### The mean nearest-neighbour distance of MnAl6 (Cmcm) as a function of biaxial strain in the (001) plane: locating a target value

At what biaxial strain in the (001) plane does the mean nearest-neighbour distance of MnAl6 (Cmcm) reach 2.514 Å, to within 0.001 Å? We answer this with PBE calculations in SIESTA. Since calculations could be done at 0, +0.75, +1.5 and +2.25 % only, the question must be answered among these values.

The search opens with a run at 0 %, which gives 2.507 Å.

With the value too low, the relevant fact is that stretching a crystal usually moves its atoms apart. Accordingly the next run uses +0.75 %, giving 2.514 Å. That is close enough to 2.514 Å, and the search stops after two runs.